Among 14 crystals that contain tellurium, one with a density of states near the Fermi level of 0.460 states/eV per atom ± 0.020 states/eV per atom is sought. Each candidate is calculated in turn, using PBE in Quantum ESPRESSO 7.5. Geometry relaxation was done separately, with PBE+D3(BJ). The mean atomic mass of each candidate is already known:

```
candidate   structure  mean atomic mass (u)
TaNbTe2Se2      P-6m2                114.50
ReTeSe          P-6m2                130.93
VTeS            P-3m1                 70.20
CuTe2C2N2        C2/m                 52.97
VSn2Te3Se3       P3m1                100.90
ReTeS          P6_3mc                115.29
Hf2VTe3Se3       P3m1                114.18
TaMoTeSe3        P3m1                106.90
PtSnTe4          P2/m                137.36
HfMoTeSe3        P3m1                106.49
ReTeS             R3m                115.29
ReMoTeS3         P3m1                 84.32
TaWTe2Se2       P-6m2                129.66
VSnTe4           P2/m                113.34
```

The choice relies on earlier results for crystals that contain tellurium: where the mean atomic mass is higher, the density of states near the Fermi level is mostly higher. Candidate 1, TaMoTeSe3: density of states near the Fermi level 0.631 states/eV per atom. Above target. ReMoTeS3, whose mean atomic mass is lower at 84.32 u, gives 0.359 states/eV per atom. The last two results, joined by a straight line, place the target near a mean atomic mass of 92.70 u. VSn2Te3Se3, with 100.90 u, is closest of those left. Result: 0.625 states/eV per atom. Outcome: no match. Expected mean atomic mass: 84.32 u to 100.90 u, based on results to date and the rule guiding the search. Untried candidates in this interval: none. Closest: ReMoTeS3, at 0.359 states/eV per atom. Total: three runs.